For In6TeSe2S3 (Cm), the strain along [100] under uniaxial stress is varied until the band gap is within 0.01 eV of 0.34 eV. The runs use LDA in CP2K 2026.2. All structures had previously been relaxed with PBE+D3(BJ). Only the following settings can be computed: -3.6, -2.4, -1.2 and 0 %.

At −1.2 %, the first calculation gives 0.23 eV. This is below the target, and one run does not show which direction raises it, so a second run is made at −3.6 %. It gives 0.34 eV. The value falls inside the tolerance, which ends the search.